The aim is the biaxial strain in the (0001) plane that brings the density of WMoS4 (P-6m2) to 6.625 g/cm³ within 0.020 g/cm³. The calculations use PBE+D3(BJ) in VASP 6.6.1. Calculations are available only at -2, -1, 0, +1 and +2 %.

A first run at 0 % returns 6.512 g/cm³. The value so far is too low. Since stretching a crystal usually lowers its density, the next run used -2 %, which gave 6.735 g/cm³. A straight line through the last two runs reaches the target at about -1.0 %. The nearest available setting, -1 %, gives 6.622 g/cm³. This result lies within the tolerance, which ends the search after three runs.